We screen 9 crystals of four elements for a minimum direct gap of 2.8 eV, within 0.2 eV, calculating one candidate after another with HSE06 in VASP. Earlier calculations give the volume per atom of each candidate, listed below.

| candidate | structure | volume per atom (Å³) |
|---|---|---|
| Ti2SiGeO8 | I-4m2 | 9.995 |
| Ga2Cu2TeS3 | C2 | 20.884 |
| LaAlCu2O4 | C2/m | 13.884 |
| ZnCu2SiTe4 | I-42m | 26.791 |
| Sc3Al3WO12 | R3 | 10.434 |
| Ga6SbAs4P | P3m1 | 23.365 |
| AlCdAsSe | R3m | 25.450 |
| InCdSbSe | R3m | 32.230 |
| GaHgSbSe | R3m | 29.120 |

For crystals of four elements, earlier results show that a larger volume per atom mostly goes with a smaller minimum direct gap, and the choice of candidates follows this.

The first candidate is Ga6SbAs4P, with a minimum direct gap of 0.4 eV. The value is below the target. A candidate with a smaller volume per atom, LaAlCu2O4 at 13.884 Å³, gives 2.8 eV. This crystal satisfies the target within tolerance and is the one sought.